Aim: among 10 crystals of three elements, find one with a band gap of 0.48 eV, within 0.04 eV. Candidates are calculated one by one with PBEsol+D3(BJ) in SIESTA. The structures used here were relaxed in advance at the PBE+D3(BJ) level. Known in advance for every candidate is its mean atomic mass, given here.

<table>
<tr><th>candidate</th><th>mean atomic mass (u)</th></tr>
<tr><td>GaInSe2 (P-3m1)</td><td>86</td></tr>
<tr><td>Bi3SbTe6 (Pm)</td><td>151</td></tr>
<tr><td>Sn4SeS7 (Cm)</td><td>65</td></tr>
<tr><td>AlB2N3 (P6_3/mmc)</td><td>15</td></tr>
<tr><td>Al4Se3S3 (P2/m)</td><td>44</td></tr>
<tr><td>Sn2Se3S (Pm)</td><td>84</td></tr>
<tr><td>BiSbSe3 (R3m)</td><td>114</td></tr>
<tr><td>BiSbS3 (R3m)</td><td>85</td></tr>
<tr><td>Sb2Te2Se (R-3m)</td><td>116</td></tr>
<tr><td>InBiTe3 (C2/m)</td><td>141</td></tr>
</table>

For crystals of three elements, earlier results link a higher mean atomic mass with a smaller band gap in most cases. That trend steers the choice of candidate.

Bi3SbTe6 is calculated first and gives 0.19 eV.

Below the target, so the search moves to a lower mean atomic mass. InBiTe3, with 141 u, gives 0.00 eV.

For InBiTe3, the result moved away from the target rather than towards it. Mean atomic mass is therefore not the whole story. The search continues. Since the value is too low, Sb2Te2Se is chosen for its lower mean atomic mass of 116 u. Its result is 0.00 eV.

Since the value is too low, GaInSe2 is chosen for its lower mean atomic mass of 86 u. Its result is 0.37 eV.

A straight line through the last two results puts the target at a mean atomic mass of about 77 u. Of those left, Sn2Se3S comes nearest (84 u) and gives 0.47 eV.

The crystal matches the target of 0.48 eV, so no further crystals need checking.